### Screening crystals that contain hafnium by volume per atom

The task is to find, among 15 crystals that contain hafnium, a crystal whose volume per atom is 11.302 Å³ within 0.300 Å³. The calculations use LDA in GPAW 26.7.0. They are done one candidate at a time. The candidates and their known mean atomic mass:

| candidate | mean atomic mass (u) |
|---|---|
| ZrHfSe4 (P-3m1) | 97.6 |
| SrHfO3 (I4/mcm) | 62.8 |
| BaCaHf2O6 (Amm2) | 63.0 |
| Mg2HfGeO6 (R3) | 39.6 |
| CaHfPt2 (Amm2) | 152.2 |
| HfInFeCo (F-43m) | 102.0 |
| ZrHfO4 (I-4m2) | 55.6 |
| HfSnO3 (cubic perovskite) | 69.0 |
| HfTiO4 (P2_1/c) | 48.4 |
| ZrHfO4 (P-4m2) | 55.6 |
| Hf4CN3 (Pm-3m) | 96.0 |
| HfTa3CN3 (Pm-3m) | 96.9 |
| HfCo2Si (P4/mmm) | 81.1 |
| HfWSiC (R3m) | 100.6 |
| HfPdGe (half-Heusler) | 119.2 |

Among crystals that contain hafnium, a higher mean atomic mass mostly goes with a larger volume per atom. Earlier results show this. It guides which candidate to try next.

The first candidate is HfPdGe. Its volume per atom comes out as 18.131 Å³.

The result is too high. SrHfO3 has a lower mean atomic mass, namely 62.8 u. It comes out at 13.154 Å³.

Linear estimate from the last two results: mean atomic mass about 41.8 u. Closest remaining candidate Mg2HfGeO6 (39.6 u) gives 10.239 Å³.

Drawing a straight line through the last two results gives about 48.1 u for the mean atomic mass. Of those left, HfTiO4 (48.4 u) is nearest: 11.111 Å³.

HfTiO4 gives 11.111 Å³, close enough to 11.302 Å³. We stop here, after four runs.